The aim is to find, among 10 crystals that contain carbon, one with an elastic constant C11 of 407.10 GPa to within 20.00 GPa. Candidates are calculated one after another using MACE-MPA-0 in MACE 0.3.16.

Each candidate's formation energy, from earlier calculations, appears in the table below.

```
candidate          formation energy (eV/atom)
TiNbC (R3m)                           -0.5835
VWC2 (P-3m1)                          -0.1668
Ti3Nb3C2N4 (P3m1)                     -1.1743
Ta2Nb2SiC3 (R3m)                      -0.5284
TiNb4C2N3 (P-6m2)                     -0.7158
CaC2 (I4/mmm)                         -0.0779
ScZnAlC2 (P-4m2)                       0.2286
Li6SeC (P-6m2)                        -0.2609
MoC (P6_3mc)                           0.3298
TaRuCN (P3m1)                         -0.1681
```

Earlier results for crystals that contain carbon show that those with a higher formation energy mostly have a lower elastic constant C11, and this guides the choice. As a starting point, TiNb4C2N3 is calculated, giving an elastic constant C11 of 546.28 GPa. Since the result exceeds the target, the next candidate is Ta2Nb2SiC3, with a higher formation energy of -0.5284 eV/atom. Its result is 412.45 GPa. With this value inside the tolerance, the search is complete after two runs.